For ScGaIn2O6 (R3), the biaxial strain in the (0001) plane giving a minimum direct gap of 2.33 eV within 0.01 eV is located with LDA calculations in Quantum ESPRESSO 7.5. Prior to these calculations, the structures were relaxed with PBE. Computations were restricted to -2, -1, 0, +1 and +2 %.

Starting at -1 %, the result is 2.36 eV. Too high, but with one run the direction is unknown. A second run at 0 % gives 2.29 eV. The target of 2.33 eV falls between the results for -1 % and 0 %, two adjacent settings, and no available setting reaches it within tolerance. The closest run is -1 %, giving 2.36 eV. Straight-line interpolation puts the target at roughly -0.6 %.